Finding the pressure at which LaLuAl2O6 (P-3m1) reaches a wanted band gap

For LaLuAl2O6 (P-3m1), we ask which pressure gives a band gap of 6.11 eV, with a tolerance of 0.03 eV, and answer it with PBE0@PBE runs in GPAW 26.7.0. We used structures previously relaxed at the r2SCAN level. Runs can be performed at 0, 3, 6, 9 and 12 GPa, but not at any intermediate setting.

Starting at 0 GPa, we obtain 5.97 eV.
A value that is too low at an end setting leaves only one direction open. Moving that way, we try 6 GPa next and find 6.23 eV.
The last two runs suggest, on a straight line, a setting of about 3.2 GPa. We use 3 GPa and get 6.10 eV.
This lies within the tolerance, which completes the search.

Below is a summary of every run so far, listed in the order they were done.

| pressure (GPa) | band gap (eV) |
|---|---|
| 0 | 5.97 |
| 6 | 6.23 |
| 3 | 6.10 |